# Finding the strain along [11-20] under uniaxial stress that gives TiTaTe4 (P-3m1) a chosen volume per atom

Which strain along [11-20] under uniaxial stress gives TiTaTe4 (P-3m1) a volume per atom of 24.52 Å³? A deviation of up to 0.02 Å³ is accepted. The volume per atom is calculated with LDA in SIESTA. Calculations can be done for -4.5, -3, -1.5 and 0 % and for no other setting.

We start at 0 % and get 24.96 Å³. The result is too high, and stretching a crystal usually gives it more volume. So -3 % is the next setting. It yields 24.64 Å³. A straight line through the last two results points to -4.1 %. The nearest setting we can use is -4.5 %. It gives 24.51 Å³. That is within the tolerance, so no further run is needed. Total: three runs.

Here are all the runs, in the order they were done.

| strain (%) | volume per atom (Å³) |
|---|---|
| 0 | 24.96 |
| -3 | 24.64 |
| -4.5 | 24.51 |